This brief looks for the pressure at which MoTeO6 (P4/mbm) has a band gap of 0.80 eV, to within 0.03 eV. The calculations use PBEsol and are run with GPAW. For reference, the available settings are 0, 5, 10, 15 and 20 GPa, and no others.

The search starts at 0 GPa, with a result of 0.25 eV. Since the first run already used the outermost setting and fell short, only one side of the range is left to try. With 10 GPa, the value comes out at 0.57 eV. From the last two runs, a linear estimate gives roughly 17.2 GPa. The next run is at 15 GPa, the nearest available setting, with a result of 0.69 eV. A straight line through the last two runs reaches the target at about 19.6 GPa. The nearest available setting is 20 GPa, which gives 0.79 eV. This falls within the tolerance, so the search is complete.